**W3Se2S4 (single layer) with the biaxial strain in its plane varied to match a required mean nearest-neighbour distance**

The exercise asked at which biaxial strain in its plane the mean nearest-neighbour distance of W3Se2S4 (single layer) reached 2.4387 Å, within 0.0009 Å. Calculations with CHGNet 0.3.0 in the chgnet package were used to answer it. Calculations were limited to the settings -1.2, 0, +1.2 and +2.4 %.

Starting at 0 %, we found 2.4451 Å.

Given a value that was too high, and given that stretching a crystal usually moves its atoms apart, the search moved to -1.2 %. The calculation returned 2.4393 Å.

With the result inside the tolerance around the target of 2.4387 Å, the search finished after two runs.